Which strain along [0001] under uniaxial stress gives AuSn (NiAs type) a uniaxial stress of -1.14 GPa, to within 0.20 GPa? We find out by calculating with r2SCAN in VASP 6.6.1. The settings we can actually compute are -1.5, -0.75, +0.75 and +1.5 %, and that is the full list.

Our first try is at -1.5 %, and it comes out at -2.33 GPa. Right now we are too low. Here the physics helps: more stretching needs more tensile stress. That points us to +0.75 %, which gives 0.90 GPa. A straight line through the last two runs hits the target at about -0.67 %. The nearest setting we can use is -0.75 %, and it gives -1.13 GPa. We now hit -1.14 GPa within the tolerance, which finishes the search after three runs.